Finding the share of Co replaced by Pt that gives Co (fcc) the wanted density of states near the Fermi level

This section asks which share of Co replaced by Pt gives Co (fcc) a density of states near the Fermi level of 0.825 states/eV per atom, within 0.040 states/eV per atom. Each run is an SCAN calculation in VASP 6.6.1. Before these calculations, all structures were relaxed with r2SCAN. Runs are only possible at the following settings: 0, 12.5, 50, 87.5 and 100 %.

The first run, at 100 %, gives 1.475 states/eV per atom. With the first run already at an end of the range and its value too high, there was just one direction left to go. Moving that way to 50 % gave 0.813 states/eV per atom. This is close enough to the target of 0.825 states/eV per atom, within the tolerance, and the search ends after two runs. An interpolation between the runs places the exact value of 0.825 states/eV per atom at roughly 50.9 %.